The aim is to find, among 12 crystals that contain indium, one with an effective hole mass of 0.399 mₑ (tolerance 0.010 mₑ). Each candidate is calculated in turn with PBE+D3(BJ) in GPAW. The minimum direct gap of each candidate is known from earlier calculations and listed below.

```
candidate   structure  minimum direct gap (eV)
GaInTeSe          R3m                      0.4
GaInSe2        Pmn2_1                      0.5
Ga2In2Se3S         Cm                      0.6
Ga7InSe4S4         Cm                      1.0
GaIn5Se5S        P3m1                      0.3
In2SeS           C2/m                      0.9
Ga5InTe5Se         Cm                      0.5
AlInO3       P6_3/mmc                      2.6
In4Se3S         P-6m2                      0.4
Ga7InSe8         P3m1                      0.7
In4Se3S        Pmn2_1                      0.5
AlIn2As2P          Cm                      0.7
```

For crystals that contain indium, earlier results mostly pair a larger minimum direct gap with a larger effective hole mass, and this guides the search.

The search begins with GaIn5Se5S, at 0.119 mₑ.

Since the value is too low, we pick AlIn2As2P with its larger minimum direct gap (0.7 eV) and obtain 0.125 mₑ.

Too low. Next is Ga7InSe4S4, with the larger minimum direct gap of 1.0 eV, giving 0.298 mₑ.

Below the target, hence AlInO3 next, whose minimum direct gap of 2.6 eV is larger. Result: 1.480 mₑ.

After four runs, the search stops without a find. Going by the results and the search rule, the minimum direct gap should be between 1.0 eV and 2.6 eV, and none of the remaining candidates has a value in that range. The closest was Ga7InSe4S4, with 0.298 mₑ.